I now ask what pressure brings the mean nearest-neighbour distance of Cs2Pb2I3Cl3 (P-4m2) to 3.112 Å, allowing a tolerance of 0.010 Å. To find out, I carried out a series of PET-MAD-S 1.6 calculations in UPET. The available data are limited to the settings 0, 1.5, 3 and 6 GPa.

At 0 GPa, the starting point, the result is 3.188 Å. It is known that pressure usually brings the atoms closer together. With the current value too high, this points me towards 3 GPa, where the result is 3.063 Å. On a linear estimate from the last two runs, the target lies at about 1.8 GPa. The next run was therefore at 1.5 GPa, which is as close as the settings allow, and it gives 3.116 Å. With this result inside the tolerance, no further runs are needed. The search took three runs.